The target is a surface energy of 0.68 J/m², with a tolerance of 0.06 J/m², among 13 films that contain gallium. Each candidate is calculated separately with PBEsol in Quantum ESPRESSO.

For each candidate, the mean nearest-neighbour distance from earlier calculations is as follows.

| candidate | crystal structure | film | mean nearest-neighbour distance (Å) |
|---|---|---|---|
| Ga3Sb2As(100) | I-4m2 | 8.4 Å | 2.54 |
| GaIn2As3(100) | I-4m2 | 8.4 Å | 2.54 |
| ScGa2InO6(10-10) | P-3m1 | 11.5 Å | 1.96 |
| Ga3InP4(010) | Cm | 5.9 Å | 2.36 |
| GaBiO3(11-20) | R3c | 8.3 Å | 1.93 |
| GaPN2O(010) | Cm | 17.6 Å | 1.64 |
| GaAlN2(110) | P4/mmm | 10.3 Å | 2.05 |
| Ga5As4P(11-20) | R3m | 7.9 Å | 2.41 |
| GaCuSO(11-20) | P3m1 | 3.5 Å | 2.00 |
| Ga2In2SbAs3(010) | Cm | 10.6 Å | 2.53 |
| AlGaInN3(100) | P2_1 | 14.7 Å | 1.93 |
| Al2GaAsP2(100) | Imm2 | 11.7 Å | 2.36 |
| AlGa5N6(10-10) | P31m | 4.8 Å | 1.86 |

Earlier results for films that contain gallium show that those with a larger mean nearest-neighbour distance mostly have a lower surface energy. That guides the choice of the next candidate. Starting with Ga3Sb2As(100), the calculated surface energy is 0.57 J/m². The last result lies below the target. Going to a smaller mean nearest-neighbour distance, the choice is Ga2In2SbAs3(010) with 2.53 Å, giving 0.46 J/m². This run on Ga2In2SbAs3(010) did not follow the expected trend, so the mean nearest-neighbour distance is not the only thing that counts. The search continues. Since the value falls short, a candidate with a smaller mean nearest-neighbour distance comes next. That is Ga3InP4(010) (2.36 Å), which gives 0.85 J/m². The straight line through the two most recent results crosses the target at a mean nearest-neighbour distance of about 2.43 Å. Ga5As4P(11-20), at 2.41 Å, is the closest candidate left and gives 0.70 J/m². That is within the tolerance, so this crystal is the one being looked for.